This section identifies which of 13 crystals of space group I4mm has a longitudinal speed of sound of 5.90 km/s, within 0.10 km/s. We calculated candidates one by one with MACE-MPA-0 in MACE 0.3.16.

The candidates and their mean nearest-neighbour distance, taken from earlier calculations, are given below.

```
candidate  mean nearest-neighbour distance (Å)
HfTiMoN3                                 2.115
TiAlCo                                   2.519
HfWSi                                    2.717
NiCu3Ru                                  2.534
Hf3TiCN3                                 2.222
ScIrSi3                                  2.442
Ni4SiGe3                                 2.388
CoNiIrSi6                                2.354
TaNbMoC3                                 2.176
HfTi2CN2                                 2.100
NaLi2CuO2                                1.954
ScGaInAs3                                2.670
Mn2CoNi2                                 2.399
```

Among crystals of space group I4mm, a larger mean nearest-neighbour distance mostly goes with a lower longitudinal speed of sound, according to earlier results. This trend guided the search. The first candidate is TaNbMoC3. Its longitudinal speed of sound is 7.67 km/s. The value is too high. The next candidate, NiCu3Ru, has a larger mean nearest-neighbour distance of 2.534 Å and gives 5.08 km/s. The linear estimate for the mean nearest-neighbour distance is 2.421 Å. Among those left, ScIrSi3 is closest, at 2.442 Å. Its value is 5.35 km/s. A straight line through the last two results points to a mean nearest-neighbour distance near 2.255 Å. The nearest candidate left is Hf3TiCN3 (2.222 Å), and it gives 6.72 km/s. A linear estimate places the target near a mean nearest-neighbour distance of 2.354 Å. The closest remaining candidate is CoNiIrSi6, with 2.354 Å, which gives 6.17 km/s. A straight line through the last two results puts the target at a mean nearest-neighbour distance of about 2.419 Å. Of the remaining candidates, Mn2CoNi2 comes nearest (2.399 Å). It gives 5.90 km/s. Its value matches 5.90 km/s within the tolerance, so this crystal is the one we looked for.